The question is which of 13 crystals that contain indium has a formation energy of -0.6074 eV/atom, within 0.0700 eV/atom. The formation energy is calculated with MACE-MPA-0 in MACE, one candidate at a time.

Earlier calculations already give the mean nearest-neighbour distance of every candidate. They are listed below.

| candidate | mean nearest-neighbour distance (Å) |
|---|---|
| Al3In2As4P (Imm2) | 2.476 |
| Ga3InP4 (P-4m2) | 2.419 |
| Sr2TaInO6 (P2_1/c) | 2.131 |
| In2Te2S (Cm) | 2.661 |
| La3Zr3In2C2 (P-4m2) | 2.584 |
| GaInTeSe (P4_2/mcm) | 2.764 |
| In8As4P3N (R3m) | 2.495 |
| In5CuO8 (F-43m) | 2.150 |
| AlGaIn2P4 (Pmm2) | 2.450 |
| Ba2LaInCu2O7 (Pmm2) | 2.169 |
| YScInN3 (Pm) | 2.311 |
| MgZnGa2In2O8 (Pm) | 2.010 |
| ScGaIn2N4 (I-4m2) | 2.190 |

Among crystals that contain indium, a larger mean nearest-neighbour distance has mostly gone with a higher formation energy in earlier results. That guided the choice here.

I started with YScInN3. Its formation energy comes out as -1.1022 eV/atom.

Below the target. In8As4P3N has a larger mean nearest-neighbour distance, 2.495 Å, and gives -0.1376 eV/atom.

The linear estimate from the last two results is a mean nearest-neighbour distance of about 2.405 Å. The closest remaining candidate is Ga3InP4, at 2.419 Å, giving -0.3652 eV/atom.

No crystal was found. Given the results so far and the rule that set the order of the search, the window for the mean nearest-neighbour distance is 2.311 Å to 2.419 Å. None of the remaining candidates lies in that window. The closest result: Ga3InP4, with -0.3652 eV/atom.